Finding a target effective electron mass among crystals of space group I-42m

Our goal is an effective electron mass of 0.651 mₑ, within 0.060 mₑ, among 9 crystals of space group I-42m. We run r2SCAN in VASP on one candidate at a time.

The table below lists the minimum direct gap of each candidate, taken from earlier calculations.

```
candidate,minimum direct gap (eV)
AlCd2AgSe4,1.3
Na3TaO8,3.4
Al4AsP3,1.9
SrCaHf2O6,4.8
Rb3TaO8,4.0
Zr2HfTiO8,4.0
Mg2ScCuS4,2.4
K3TaO8,4.0
GaInCu2S4,0.6
```

We can use a trend from earlier results here. For crystals of space group I-42m, those with a larger minimum direct gap mostly also have a larger effective electron mass.

Our first candidate, Rb3TaO8, gives an effective electron mass of 1.354 mₑ.

The value is above the target, so we go to a smaller minimum direct gap. Mg2ScCuS4, with 2.4 eV, gives 1.000 mₑ.

From a straight line through the last two results, the target should sit at a minimum direct gap of about 0.8 eV. GaInCu2S4, with 0.6 eV, is the nearest remaining candidate and gives 0.130 mₑ.

Fitting a straight line to the last two results gives a minimum direct gap of about 1.7 eV. The best match left is Al4AsP3 (1.9 eV), which comes out at 0.308 mₑ.

After four runs, the search ends without a match. Going by the results so far and the rule we used to choose candidates, the crystal we want should have a minimum direct gap between 1.9 eV and 2.4 eV, but none of the untried candidates falls in that range. The closest result was the one for Al4AsP3, at 0.308 mₑ.